**Locating a wanted maximum zone-centre phonon frequency without LO shift among crystals of space group P6_3/mmc**

I ask which of 10 crystals of space group P6_3/mmc has a maximum zone-centre phonon frequency without LO shift of 204.1 cm⁻¹, within 20.0 cm⁻¹, and calculate the maximum zone-centre phonon frequency without LO shift for one candidate at a time with r2SCAN+D3(BJ)-ATM in the unnamed code. I list the volume per atom of each candidate as found in earlier calculations.

| candidate | volume per atom (Å³) |
|---|---|
| InSe | 29.9 |
| InS | 26.6 |
| InTe | 36.3 |
| LiNbO2 | 9.4 |
| AlCuS2 | 18.3 |
| LiO | 7.8 |
| MoS2 | 18.1 |
| AlCuO2 | 9.8 |
| ScAuO2 | 13.7 |
| LaCuO2 | 18.0 |

For crystals of space group P6_3/mmc, earlier results show that a lower maximum zone-centre phonon frequency without LO shift mostly comes with a larger volume per atom. This guides my choice among the candidates.

The first candidate is ScAuO2, and its maximum zone-centre phonon frequency without LO shift comes out as 700.3 cm⁻¹. Since the result lies above the target, I choose a candidate with a larger volume per atom. It is InSe (29.9 Å³), and the result is 227.7 cm⁻¹. That is too high, so I turn to a crystal with a larger volume per atom: InTe, whose volume per atom is 36.3 Å³. It gives 205.8 cm⁻¹. This crystal meets the target of 204.1 cm⁻¹, so the search ends here.